Finding the strain along [001] under uniaxial stress that sets the density of SnSb (rock salt)

At which strain along [001] under uniaxial stress does the density of SnSb (rock salt) reach 6.805 g/cm³, within 0.006 g/cm³? We answer this with MACE-MPA-0 calculations in MACE. We can only run the calculations at -1, -0.5, 0, +0.5 and +1 %.

First run: +0.5 %, giving 6.776 g/cm³. The value so far is too low. Since stretching a crystal usually lowers its density, the next setting is -0.5 %. It gives 6.833 g/cm³. From the last two runs, a straight line hits the target at roughly -0.01 %. At 0 %, the closest setting, the result is 6.805 g/cm³. The run at 0 % gives 6.805 g/cm³, which meets the target of 6.805 g/cm³. In all, three runs were needed.